Search among crystals of space group Amm2 for a crystal with a given volume per atom

I want to find, among 10 crystals of space group Amm2, one with a volume per atom of 25.203 Å³, within 0.600 Å³. I compute the candidates one after another with PBE+D3(BJ) in the unnamed code.

The mean atomic mass is already known for each candidate:

| candidate | mean atomic mass (u) |
|---|---|
| Au2ICl | 139.1 |
| InB5P3N3 | 25.3 |
| ZnHgH3F | 48.0 |
| LiAlTe2 | 72.3 |
| AlCuTe2 | 86.4 |
| NaAlTe2 | 76.3 |
| AlBAs2 | 46.9 |
| CaHgH3F | 43.8 |
| B5SbP6 | 30.1 |
| KAlTe2 | 80.3 |

Among crystals of space group Amm2, a higher mean atomic mass has mostly gone with a larger volume per atom in earlier results. I let this guide my choice.

1. My first calculation is for AlBAs2. It gives 20.781 Å³.
2. With the result below the target, I go to a higher mean atomic mass and calculate LiAlTe2 (72.3 u). It gives 25.242 Å³.

With this crystal the target is met, and I end the search after two runs.